# Which of the crystals that contain germanium has the wanted mean nearest-neighbour distance

The goal is a mean nearest-neighbour distance of 2.38 Å, with a tolerance of 0.01 Å, among 8 crystals that contain germanium. We work through them one by one with PBEsol calculations in GPAW.

What we already know for every candidate is the mean atomic mass, listed here.

| candidate | mean atomic mass (u) |
|---|---|
| CoMoGe (P-62m) | 75.84 |
| Ge4TeSe2S5 (Cm) | 61.36 |
| ZnCdSiGeO6 (Pc) | 37.45 |
| ZrHf3Pt4Ge4 (P-43m) | 141.46 |
| HfNbSiGe (P2_1/m) | 93.03 |
| CsGeI2Br (P4/mmm) | 107.85 |
| SiGe (Pbcm) | 50.36 |
| Si3Ge (Cmcm) | 39.22 |

So for crystals that contain germanium, the earlier results suggest a rule: when the mean atomic mass is higher, the mean nearest-neighbour distance is mostly larger too. We use that to pick candidates.

So we try Ge4TeSe2S5 first, and the mean nearest-neighbour distance is 2.47 Å. The value is above the target, so we move to SiGe, with its lower mean atomic mass of 50.36 u. It gives 2.38 Å. So this crystal is the match, and the search ends after two runs.